Which of these 16 crystals that contain niobium comes to a mean nearest-neighbour distance of 2.001 Å, within 0.020 Å? Each is calculated in turn with AM05 using VASP.

Below, the mean atomic mass is listed for each candidate. These values are already known.

| candidate | structure | mean atomic mass (u) |
|---|---|---|
| TaNb2N3 | P-62m | 68 |
| TiTaNb2 | P4mm | 104 |
| NbN | rock salt | 53 |
| NbAsSe4 | Cmmm | 81 |
| NbAlO4 | P-4m2 | 31 |
| Ba2SrCaNb2O9 | P-3m1 | 49 |
| NaNb2AgO6 | R3 | 41 |
| TaNb2CN2 | Amm2 | 68 |
| ScNbPb2O6 | Amm2 | 65 |
| Ta2NbMoP4 | P3m1 | 84 |
| NbMoSi | P-62m | 72 |
| Nb2VCN2 | Amm2 | 46 |
| Ba2HfNbO6 | P4/mmm | 64 |
| Li2TaNbN2Cl2 | P-6m2 | 48 |
| TaNbMoC2 | R3m | 79 |
| NbWO4 | P-42_1m | 57 |

Earlier results for crystals that contain niobium show that those with a higher mean atomic mass mostly have a larger mean nearest-neighbour distance. This guides the choice among the candidates.

For Nb2VCN2, calculated first, the result is 2.150 Å. Since the value exceeds the target, NbAlO4 follows, with a lower mean atomic mass of 31 u. It yields 1.899 Å. The last two results, joined by a straight line, reach the target at a mean atomic mass of about 37 u. Next comes NaNb2AgO6, the closest left at 41 u, which gives 1.994 Å. The search stops here, since this crystal meets the requirement. It took three runs.